This part of the work searches over biaxial strain in the (001) plane for SrCaTiO4 (I4mm) until its volume per atom matches 12.969 Å³ to within 0.030 Å³, using PBE calculations in Quantum ESPRESSO. The available settings are -3, -2, -1 and 0 %, and nothing in between can be run.

The first run, at −3 %, gives 12.795 Å³. So far the result is too low. Since stretching a crystal usually gives it more volume, we moved to −1 % next, and that gave 13.128 Å³.

The linear estimate from the two most recent runs is about −2.0 %, so we went to the nearest available setting, −2 %. That gives 12.959 Å³. That is within the tolerance, so the search ends here after three runs.